For TiTa3Si8 (C222), the strain along [010] under uniaxial stress giving a uniaxial stress of −8.34 GPa within 0.80 GPa is located with WC calculations in SIESTA 5.4.2. The accessible settings are limited to -2.4, -1.2, +1.2 and +2.4 %.

The first run, at +2.4 %, gives 7.20 GPa. As more stretching needs more tensile stress and the result so far is too high, the search moves to +1.2 %, giving 3.74 GPa. From a straight line through the last two results, the target lies at about −3.0 %. We run at −2.4 %, the nearest setting available, and obtain −8.37 GPa. This meets the target within tolerance, which ends the search.